We seek, among 9 crystals that contain nitrogen, a crystal whose band gap is 3.05 eV, to within 0.10 eV. Candidates are calculated one after another with PBE in SIESTA. Before these calculations, the structures were relaxed with r2SCAN. The mean atomic mass of every candidate is already known. The table lists it.

| candidate | structure | mean atomic mass (u) |
|---|---|---|
| Ta4VN5 | P-6m2 | 84.5 |
| MgGe2SnN4 | Cm | 43.0 |
| Al3InN4 | P-43m | 31.5 |
| YScGa2N4 | P4mm | 41.2 |
| Ti3Mo3C2N4 | P-3m1 | 42.6 |
| ZrTaNb2N4 | P4mm | 64.3 |
| W4Mo3N7 | P-6m2 | 80.1 |
| YScAl2N4 | P4mm | 30.5 |
| Si3Ge3N8 | C2 | 29.6 |

Among crystals that contain nitrogen, a higher mean atomic mass has in earlier results mostly gone together with a smaller band gap. The search draws on this tendency.

The first candidate is MgGe2SnN4. Its band gap comes out as 0.85 eV.

The next candidate, Si3Ge3N8, has a lower mean atomic mass of 29.6 u, since the last result was too low. It gives 3.03 eV.

With this result the target is met within the tolerance. This crystal is the answer, and the search took two runs.